# Tuning the volume per atom of MgCdGeSnO6 (R3) through the biaxial strain in the (0001) plane

Question: at which biaxial strain in the (0001) plane does the volume per atom of MgCdGeSnO6 (R3) reach 11.4 Å³, within 0.1 Å³? Calculations with r2SCAN in VASP answer it. The only available settings are -3, -1.5, 0, +1.5 and +3 %.

At 0 %, the first run gives 11.0 Å³.

The value so far is too low. Since stretching a crystal usually gives it more volume, the next run uses +3 %, which gives 11.4 Å³.

That is close enough to the target of 11.4 Å³, and the search stops after two runs.